The aim is to find, among 14 films with (10-11) faces, a crystal whose surface energy is 0.57 J/m², to within 0.07 J/m². Candidates are calculated one after the other using PBEsol in VASP.

For each candidate, the mean nearest-neighbour distance is known from earlier calculations:

```
candidate	crystal structure	film	mean nearest-neighbour distance (Å)
BaCd2Sb2(10-11)	P-3m1	11.0 Å	2.9399
Al2O3(10-11)	R-3c	3.9 Å	1.7314
AlCu4(10-11)	R-3m	6.8 Å	2.4546
PdRh(10-11)	R-3m	4.7 Å	2.5942
Al4Cd(10-11)	R-3m	5.0 Å	2.6330
Al4Ag(10-11)	R-3m	10.0 Å	2.6894
Al3Ni2(10-11)	R-3m	4.7 Å	2.3307
NaNbO3(10-11)	R-3	17.7 Å	1.9703
AlB2(10-11)	P6/mmm	12.2 Å	1.9052
SrAl2Si2(10-11)	P-3m1	13.0 Å	2.6031
Ti2O3(10-11)	R-3c	6.3 Å	1.8920
LaCu2(10-11)	P6/mmm	13.2 Å	2.6227
TaN(10-11)	P-62m	9.7 Å	2.0434
PdIr(10-11)	R-3m	7.1 Å	2.6307
```

Earlier results for films with (10-11) faces show that those with a larger mean nearest-neighbour distance mostly have a lower surface energy, which helps guide the choice.

1. The search starts with AlCu4(10-11), which gives 1.44 J/m².
2. To bring the value down, a crystal with a larger mean nearest-neighbour distance is needed. BaCd2Sb2(10-11), with a mean nearest-neighbour distance of 2.9399 Å, gives 0.33 J/m².
3. Too low. Moving to a smaller mean nearest-neighbour distance, the next choice is Al4Ag(10-11) (2.6894 Å), which yields 1.04 J/m².

After three runs, the search ends without a match. The results so far and the rule that guided the search point to a mean nearest-neighbour distance between 2.6894 Å and 2.9399 Å, but none of the untried candidates falls in that range. The closest result was that of BaCd2Sb2(10-11), at 0.33 J/m².